Finding the biaxial strain in the (001) plane that gives TiW2 (Cmmm) a chosen density of states near the Fermi level

Here the biaxial strain in the (001) plane serves as the setting to be tuned. The goal is a density of states near the Fermi level of 0.946 states/eV per atom for TiW2 (Cmmm), within 0.006 states/eV per atom, as calculated with revPBE in the unnamed plane-wave code. Runs could be carried out at -1.5, -0.75, 0, +0.75 and +1.5 % and at no other setting.

Starting at +1.5 %, the calculation returns 1.017 states/eV per atom. The first run was made at an extreme setting. Its result was too high. This left only the settings on one side as candidates. The next choice was +0.75 %, which gave 1.009 states/eV per atom. The result moved toward the target without reaching it. A run further along, at -0.75 %, gives 0.965 states/eV per atom. A linear estimate from the last two results points to about -1.40 %. The run at -1.5 %, the closest available setting, gives 0.935 states/eV per atom. The target of 0.946 states/eV per atom lies between the results for -1.5 % and -0.75 %. These two settings are neighbours among those available. Neither result lies within the tolerance. The closer of the two is -1.5 %, with 0.935 states/eV per atom. A straight line between the two results reaches the target at about -1.23 %.